Which of 9 crystals of space group P-4m2 that contain carbon has an elastic constant C12 of 88.3 GPa, within 2.0 GPa? The search answers this by calculating one candidate at a time with PBE in VASP 6.6.1.

For each candidate, the formation energy is already known from previous calculations. The table collects these values.

```
candidate  formation energy (eV/atom)
TiSiC2                         −0.071
MoSiC2                          0.386
GeC3                            0.830
NbSiC2                          0.204
HfSiC2                         −0.017
SnC3                            1.450
SiC3                            0.403
TaSiC2                          0.179
SiGeC6                          0.620
```

Among crystals of space group P-4m2 that contain carbon, a higher formation energy mostly goes with a lower elastic constant C12. The search uses this to pick candidates.

A first calculation for NbSiC2 yields an elastic constant C12 of 80.9 GPa. Too low a value calls for a lower formation energy. The next candidate is TaSiC2, at 0.179 eV/atom. The result is 89.2 GPa. This is within the tolerance. This crystal is the one sought.